The elastic constant C33 of crystals of three elements and the search for a target value

Using PET-MAD-S 1.6 in UPET, we calculate the elastic constant C33 of 10 crystals of three elements one by one until a value of 112.50 GPa, within 5.00 GPa, is found. As a starting point, earlier calculations supply the volume per atom of each candidate, summarised below.

```
candidate         volume per atom (Å³)
Cd2SeS (P3m1)                    27.02
Ga2BSb3 (P3m1)                   25.08
Ta3VC2 (P3m1)                    13.11
VAlN (P4/nmm)                    10.97
InBSb2 (R3m)                     25.66
Zn3CdAu4 (R-3m)                  16.89
NaLi4F5 (R-3m)                    8.84
MgZnSe2 (P-4m2)                  24.47
Ge2SnS3 (P-3m1)                  21.48
Ag3Cl2F (I4/mmm)                 19.39
```

Earlier results for crystals of three elements show that those with a larger volume per atom mostly have a lower elastic constant C33. We use this to guide the choice among the candidates.

Starting with MgZnSe2, we obtain an elastic constant C33 of 74.39 GPa. This is too low, so the next candidate should have a smaller volume per atom. We take Ge2SnS3, with a volume per atom of 21.48 Å³, and obtain 85.25 GPa. A straight line through the last two results puts the target at a volume per atom of about 13.98 Å³. Of the candidates left, Ta3VC2 comes nearest, at 13.11 Å³, and it gives 449.37 GPa. If the value changed linearly with the volume per atom, the target would lie at about 20.85 Å³. Of the candidates still open, Ag3Cl2F (19.39 Å³) is the closest, and it gives 85.93 GPa. Drawing a straight line through the last two results, we expect the target near a volume per atom of 18.93 Å³. The closest remaining candidate is Zn3CdAu4 (16.89 Å³), which yields 168.68 GPa. Here the search stops with no hit. The rule behind the search, applied to the results gathered so far, calls for a volume per atom between 16.89 Å³ and 19.39 Å³. No candidate left untried lies between these bounds. The best result obtained is still that of Ag3Cl2F, which gave 85.93 GPa.